Locating the share of Se replaced by Te at which LiAlSe2 (I-42d) attains a target band gap

Calculations with HSE06 (unnamed code) are used to find the share of Se replaced by Te that brings the band gap of LiAlSe2 (I-42d) to 3.97 eV, within 0.04 eV. Calculations are available only at the following settings: 0, 25, 75 and 100 %.

An initial run at 100 % gives 3.13 eV.

An extreme setting was tried first. Its result was too low, which leaves only the settings on one side of it. Of these, 75 % is run next and gives 3.16 eV.

Since the previous step was too small, the next setting is 0 %, with 3.97 eV.

This agrees with the target within the tolerance. The search ends after three runs.

The following table gives each run described above, in the order in which it was made.

```
share replaced (%)  band gap (eV)
100                          3.13
75                           3.16
0                            3.97
```